This search targets a density of 3.313 g/cm³, within 0.009 g/cm³, for SiC5 (P3m1), varying the biaxial strain in the (0001) plane. All runs use PBEsol in SIESTA 5.4.2. Calculations are available only at the following settings: -1.5, -0.75, 0, +0.75 and +1.5 %.

At 0 %, the first run yields 3.337 g/cm³. It is known that stretching a crystal usually lowers its density. As the value was too high, the search moved to +0.75 %, and the result was 3.293 g/cm³. The target of 3.313 g/cm³ falls between the results for 0 % and +0.75 %, which are neighbouring settings. Both results miss it by more than the tolerance. The nearest is +0.75 %, which gives 3.293 g/cm³. On a straight line between the two, the target corresponds to roughly +0.41 %.